## Setting the strain normal to the plane of FeP (Pnma) by biaxial strain in the (001) plane

This memo records a search for the biaxial strain in the (001) plane at which FeP (Pnma) has a strain normal to the plane of −1.4 %, within 0.1 %, using PBEsol in the unnamed code. The accessible settings are limited to -2, -1, +1 and +2 %.

A first calculation at −2 % returns 1.5 %. The current value is too high. Since a crystal that is stretched in a plane usually gets thinner across it, the next run uses +1 %. It gives −0.7 %.

The last two runs, joined by a straight line, give an estimate of about +2.0 %. The next run is at +2 %, the nearest setting available, and gives −1.4 %. This is within tolerance of the target, and the search ends.